**B2SbAs (P-4m2): the pressure required for a specified density**

To locate the pressure giving a density of 6.440 g/cm³ (within 0.020 g/cm³) for B2SbAs (P-4m2), a series of PBEsol+D3(BJ) calculations was run in GPAW. The grid of settings comprised 0, 4, 8 and 12 GPa only.

The search began at 4 GPa, where the value was 6.133 g/cm³. The run so far had given a value that was too low. The next setting, 8 GPa, was taken on the side indicated because pressure raises the density. It yielded 6.297 g/cm³. A linear estimate from the last two runs placed the target near 11.5 GPa, so the next run was made at 12 GPa, the closest available setting. It gave 6.450 g/cm³. This agreed with the target of 6.440 g/cm³ within the tolerance, and no more runs were needed after three runs.